Target: a mean nearest-neighbour distance of 3.105 Å, within 0.030 Å. Candidates: 10 crystals that contain lanthanum. Each is calculated with PBE in VASP 6.6.1, one at a time.

The table below gives the known mean atomic mass for each candidate.

| candidate | mean atomic mass (u) |
|---|---|
| KLaZrHfO6 (I-4) | 54.37 |
| La3AlGe (Pm-3m) | 103.27 |
| LaYMnO4 (I4mm) | 49.54 |
| LaAl2SbO6 (R3) | 41.06 |
| LaAlSnPbO6 (F-43m) | 58.78 |
| CaLaAl8 (Cmmm) | 39.48 |
| LaNdAl2Si2 (Imm2) | 65.55 |
| La2ZrPbO6 (R-3) | 67.22 |
| LaLuO3 (P2_1/m) | 72.38 |
| La2Y2Si3 (P-6m2) | 77.13 |

Earlier results for crystals that contain lanthanum show that those with a higher mean atomic mass mostly have a larger mean nearest-neighbour distance. This guides the choice.

The search begins with La2ZrPbO6. The calculated mean nearest-neighbour distance is 2.215 Å.

This is too low. A crystal with a higher mean atomic mass is next: La3AlGe, with 103.27 u. It gives 3.099 Å.

With 3.099 Å, La3AlGe meets the target of 3.105 Å. This took two runs.